Among 14 crystals of the NiAs type, which one has a volume per atom of 16.79 Å³, within 0.70 Å³? I find out with PBEsol calculations in Quantum ESPRESSO 7.5, one crystal at a time.

The following table gives the known mean atomic mass of every candidate.

```
candidate,mean atomic mass (u)
FeAs,65.38
MgTe,75.95
MnN,34.47
RhTe,115.25
SiC,20.05
NiTe,93.15
LaP,84.94
VAs,62.93
NbCu,78.23
PdTe,117.01
VS,41.50
RuAs,88.00
CdS,72.23
MgSe,51.64
```

To pick candidates, I rely on what earlier results show for crystals of the NiAs type: those with a higher mean atomic mass mostly have a larger volume per atom.

The first candidate is FeAs, and its volume per atom comes out as 13.57 Å³. I need a higher value, so I go to a crystal with a higher mean atomic mass. For LaP, with 84.94 u, I get 27.50 Å³. I draw a straight line through the last two points and read off a mean atomic mass of about 69.90 u. Among those left, CdS (72.23 u) is nearest, and I get 20.09 Å³. After three runs, I have not found the crystal I am looking for. The results so far and the rule that guided the search put its mean atomic mass between 65.38 u and 72.23 u, but none of the candidates I have not yet tried falls in that range. The closest result was for FeAs, at 13.57 Å³.